Finding the biaxial strain in the (010) plane that gives Ge3Pb5O8 (Cm) a desired minimum direct gap

Here the question is at which biaxial strain in the (010) plane the minimum direct gap of Ge3Pb5O8 (Cm) comes to 0.763 eV (within 0.006 eV). Calculations with rev-vdW-DF2 in Quantum ESPRESSO 7.5 provide the answer. Runs are available at -3, -2, -1 and 0 % and at no other settings.

Our first calculation was done at 0 %. It yields 0.816 eV. Because the first run was already at a limit of the range and came out too high, the remaining choices all fall on one side. -2 % was next in line and produced 0.749 eV. The results at -2 % and 0 % lie on either side of the target, so -1 %, which lies between them, is the next setting to try. It gives 0.780 eV. None of the settings gives a result within the tolerance. The target, 0.763 eV, falls between the results for -2 % and -1 %, which sit next to each other in the list. Of these, -2 % comes closer, with 0.749 eV, while a straight-line estimate between the two gives about -1.5 %.